The task is to find the pressure that brings the minimum direct gap of H4C9N2O (C2/m) to 1.679 eV, within 0.010 eV. Each run is a calculation with r2SCAN in the unnamed code. The geometries used here come from an earlier relaxation with r2SCAN+D3(BJ). The allowed settings are 0, 1, 2 and 4 GPa, and no others.

We begin at 0 GPa. The result is 1.770 eV. The first setting lies at the end of the range. Its value is too high. So the search continues on the one side that is left, with 2 GPa. This gives 1.622 eV. From the last two points, a straight line predicts the target at roughly 1.2 GPa. We choose 1 GPa, which is closest. The result is 1.684 eV. The value matches the target within the tolerance. The search is complete after three runs.